Goal: find the thickness of a film with (001) faces at which Ti2N (I4_1/amd) has a surface energy of 2.12 J/m², give or take 0.01 J/m². Method: LDA in GPAW. The runs are limited to the following settings: 4.4, 6.5, 8.7 and 10.9 Å.

First run at 8.7 Å: 2.30 J/m². That's too high, and one run doesn't show which way to go, so the next is at 10.9 Å. It gives 2.31 J/m². That step went the wrong way. Trying 4.4 Å on the other side gives 2.12 J/m². Good enough. The search ends here, after three runs in total.